Using PBE+D3(BJ) in VASP, we look for the biaxial strain in the (001) plane at which W2MoSe3S3 (Cm) reaches a minimum direct gap of 1.479 eV, allowing a deviation of 0.008 eV. Runs exist for -1.5, -0.75, 0, +0.75 and +1.5 % and for no other settings, so the question has to be answered on this grid.

The search begins at 0 %, where the value is 1.430 eV. Too low, then. To learn which way to go, a second run is made at -1.5 %, and it gives 1.504 eV.

The linear estimate from the last two runs is about -0.99 %. The nearest available setting is -0.75 %, and there the value is 1.466 eV. At this point the target of 1.479 eV is bracketed by the neighbouring settings -1.5 % and -0.75 %, yet both results still miss the tolerance. The closest result belongs to -0.75 %, namely 1.466 eV. If we join the two results by a straight line, it crosses the target at about -1.01 %.